Calculations with PET-MAD-S 1.6 in UPET 0.3.1, one candidate at a time, are to find which of 12 crystals that contain niobium has a Young's modulus of 229 GPa within 8 GPa. Earlier calculations supply the formation energy of the candidates, which the table below collects.

```
candidate	formation energy (eV/atom)
TiNbSi2 (Pmmm)	-0.427
TiNbCN (Cm)	-1.258
Nb12BiSb3 (Fm-3)	-0.282
TiTa2NbN4 (R3m)	-1.299
ZrTi2NbSi8 (Amm2)	-0.546
Ta4NbC5 (P-6m2)	-0.302
TaNbMo2As4 (Pm)	-0.460
TaNb6C7 (R-3m)	-0.695
TaNb3Bi2As2 (Cm)	-0.221
NbN (I4_1md)	-1.336
ZrNb4C2N3 (R3m)	-1.114
Nb2VC3 (Immm)	-0.625
```

Among crystals that contain niobium, a higher formation energy has mostly come with a lower Young's modulus in earlier results, which guides the selection. Starting with ZrNb4C2N3, the result is 307 GPa. Too high. Moving to a higher formation energy, the next candidate is TaNb6C7 (−0.695 eV/atom), which gives 301 GPa. Since the result lies above the target, the next candidate should have a higher formation energy. The choice is TiNbSi2 (−0.427 eV/atom), giving 151 GPa. Drawn through the last two results, a straight line meets the target at a formation energy of about −0.566 eV/atom. Nearest among those left is ZrTi2NbSi8, at −0.546 eV/atom. It yields 224 GPa. This is the crystal in question, and no further candidates need be examined.